### Controlling the mean nearest-neighbour distance of Zr2HfTi3N6 (P3m1) through the biaxial strain in the (11-20) plane

The aim was to find the biaxial strain in the (11-20) plane at which the mean nearest-neighbour distance of Zr2HfTi3N6 (P3m1) reached 2.1927 Å within 0.0006 Å. This was determined from PBE calculations in VASP 6.6.1. The grid of settings comprised -0.5, 0, +0.5 and +1 % only.

Starting at 0 %, we obtained 2.1913 Å. Because stretching a crystal usually moves its atoms apart, and the result up to that point was too low, +0.5 % was chosen next. It gave 2.1928 Å. This lay close enough to the target of 2.1927 Å, and the search stopped after two runs.